### Picking one of the single layers by its effective hole mass

We go through 10 single layers one at a time, computing the effective hole mass with r2SCAN+D3(BJ) in VASP, until one lands within 0.1 mₑ of 3.0 mₑ. For each candidate, the minimum direct gap is already known from earlier calculations. The table collects these values.

```
candidate   minimum direct gap (eV)
HfSe2                          1.82
AlIn2Se3                       2.55
LuBiS2O                        0.99
MoSe2                          1.57
YCl3                           5.59
SnS2                           2.23
ZrHf2Te2S4                     1.43
BiSb5Te9                       1.04
PtSnS4                         1.99
TiGeTe6                        0.61
```

Earlier results for single layers show that those with a larger minimum direct gap mostly have a larger effective hole mass. This guides the choice of candidates.

HfSe2 goes first, with an effective hole mass of 0.2 mₑ. That is too low, so we move to a crystal with a larger minimum direct gap: YCl3, at 5.59 eV. It gives 2.9 mₑ. This is the crystal we want, and the search ends.